# The electron affinity of sheets that contain tellurium and the search for a given value

Using LDA in CP2K, I calculated the electron affinity for one candidate at a time, to find which of 9 sheets that contain tellurium reaches 4.60 eV within 0.03 eV.

From earlier calculations, the band gap of every candidate is already known. The values are as follows.

```
candidate,form,band gap (eV)
Bi2Te3,"parallel, Te over Bi",0.6
GaGeTe,single layer,1.1
In2Sb2Te3Se3,single layer,0.2
MnBi2Te2Se2,single layer,0.5
Bi2Sb4Te3Se6,2 layers,0.4
Ga3Te2Se,2 layers,1.3
MnBi2Te4,single layer,0.6
Al2TeSe,3 layers,1.2
SnBi2Te4,single layer,0.7
```

To choose the next candidate, I relied on earlier results for sheets that contain tellurium: those with a larger band gap mostly show a smaller electron affinity. The first calculation, for MnBi2Te4, gave 4.19 eV. As the value was too low, I moved to In2Sb2Te3Se3, whose band gap of 0.2 eV is smaller. It gave 5.00 eV. A straight line through the last two results puts the target at a band gap of about 0.4 eV. Of the candidates left, Bi2Sb4Te3Se6 comes nearest, at 0.4 eV, and it gave 4.89 eV. Since this exceeds the target, I turned to a crystal with a larger band gap, namely MnBi2Te2Se2 (0.5 eV), and obtained 4.62 eV. This is the crystal sought. The search took four runs in total.